The volume per atom of BaSr2Ti3O9 (P-3m1) should come to 13.66 Å³, within 0.07 Å³. The question is which share of Ti replaced by Sn achieves this, and rigid-ion Morse calculations in LAMMPS 22 Jul 2025 settle it. Runs were possible at a fixed set of values, namely 0, 33.3, 66.7 and 100 %.

A first run at 66.7 % returns 13.19 Å³.

Too low, then. One point alone does not reveal the direction, so the next run is at 33.3 %. It returns 12.75 Å³.

The value got worse, not better. We turn around and run at 100 %. It gives 13.66 Å³.

This result is close enough to the target of 13.66 Å³. The search is over after three runs.